FeNi2Pd (R3m): adjusting strain along [0001] under uniaxial stress to reach a prescribed volume per atom

The question addressed is which strain along [0001] under uniaxial stress brings the volume per atom of FeNi2Pd (R3m) to 11.819 Å³, within 0.010 Å³. Answers are obtained from PBEsol calculations carried out in VASP 6.6.1. Calculations are available only at the following settings: -3, -2, -1 and 0 %.

The first run, at 0 %, gives 11.847 Å³. The result up to this point is too high. Given that stretching a crystal usually gives it more volume, the setting -1 % is examined next. It gives 11.789 Å³. The search ends without a setting that satisfies the tolerance. Between the neighbouring settings -1 % and 0 % the result passes the target of 11.819 Å³, but neither is close enough. The best available is 0 %, at 11.847 Å³. Linear interpolation places the target at about -0.5 %.